Which of 10 crystals that contain palladium has an elastic constant C11 of 298.91 GPa, within 8.00 GPa? The elastic constant C11 is calculated with PET-OMat-S in UPET, one candidate at a time. The volume per atom of each candidate, known from earlier calculations, is listed below.

| candidate | structure | volume per atom (Å³) |
|---|---|---|
| MgPd3 | Cu3Au type | 15.6 |
| Ga2PdPt | P4/mmm | 15.3 |
| Co3PdPt3 | R3 | 13.8 |
| MnFePd6 | Fm-3m | 14.9 |
| Ni2PdPt | R-3m | 13.4 |
| CuPd2Sn | P4/mmm | 15.8 |
| InAu2PdSb | P3m1 | 22.4 |
| In2Pd9Sn | P-3m1 | 16.5 |
| Fe3PdPt3 | R3 | 14.3 |
| BaPd2Sb2 | P4/mmm | 25.9 |

Since earlier results for crystals that contain palladium mostly pair a larger volume per atom with a lower elastic constant C11, the candidates are chosen accordingly.

The first candidate is CuPd2Sn, with an elastic constant C11 of 172.10 GPa.

The value is too low, so we turn to Ni2PdPt, whose volume per atom is smaller at 13.4 Å³. Its result is 320.34 GPa.

A straight line through the last two results puts the target at a volume per atom of about 13.7 Å³. Of the remaining candidates, Co3PdPt3 comes nearest (13.8 Å³) and gives 299.84 GPa.

This meets the target: Co3PdPt3, at 299.84 GPa.